**Tuning the strain normal to the plane of AlRu (CsCl type) by biaxial strain in the (111) plane**

This search finds the biaxial strain in the (111) plane for which AlRu (CsCl type) reaches a strain normal to the plane of 0.443 %, with a tolerance of 0.100 %. Runs use PBEsol in VASP. Permitted settings for the runs are -1.5, -0.75, +0.75 and +1.5 %. Intermediate values are not available.

Starting at -1.5 % gives 1.046 %.

A crystal that is stretched in a plane usually gets thinner across it. As the value is too high, -0.75 % is the next setting to try. It gives 0.501 %. The result lies within the tolerance, and no further runs are needed.